Search among films with (11-20) faces for a specified surface energy

This search concerns 11 films with (11-20) faces, of which one with a surface energy within 0.100 J/m² of 1.431 J/m² is to be found. Each candidate is evaluated separately in MACE with MACE-MPA-0. Earlier calculations provide the mean nearest-neighbour distance for every candidate, as shown below.

```
candidate        crystal structure    film  mean nearest-neighbour distance (Å)
VReB4(11-20)                 P-6m2   7.1 Å                                 1.86
TiVCN(11-20)                   R3m   4.4 Å                                 2.01
AlGaSbP(11-20)                 R3m   4.1 Å                                 2.41
Ga2CO(11-20)                  P3m1   6.7 Å                                 1.93
Si3C(11-20)                   P3m1  10.1 Å                                 2.00
SrAlSi(11-20)                P-6m2   8.5 Å                                 2.73
GeSnTeSe(11-20)                R3m  19.1 Å                                 2.77
HfWN2(11-20)                 P-6m2   8.8 Å                                 2.11
GaCuO2(11-20)             P6_3/mmc   4.5 Å                                 1.85
Tl2CO(11-20)                  P3m1   3.8 Å                                 2.19
LiGaAsI(11-20)                 R3m   6.2 Å                                 2.53
```

For films with (11-20) faces, earlier results indicate that the surface energy is mostly lower where the mean nearest-neighbour distance is larger. The candidates are chosen on this basis.

TiVCN(11-20) was calculated first and yielded 2.742 J/m². To bring the value down, the search moved to a larger mean nearest-neighbour distance: LiGaAsI(11-20), with 2.53 Å, gave 0.334 J/m². Joining the last two results by a straight line, the target corresponds to a mean nearest-neighbour distance of approximately 2.29 Å. The calculation for Tl2CO(11-20), the nearest remaining candidate at 2.19 Å, gave 0.462 J/m². Being below the target, the result points to a smaller mean nearest-neighbour distance. For HfWN2(11-20) (mean nearest-neighbour distance 2.11 Å), the calculation gave 1.146 J/m². After four runs, the search was concluded. According to the guiding rule and the values computed so far, a suitable crystal would be expected to have a mean nearest-neighbour distance in the range from 2.01 Å to 2.11 Å. None of the remaining candidates lies in this range. Of the crystals examined, HfWN2(11-20) came closest, with 1.146 J/m².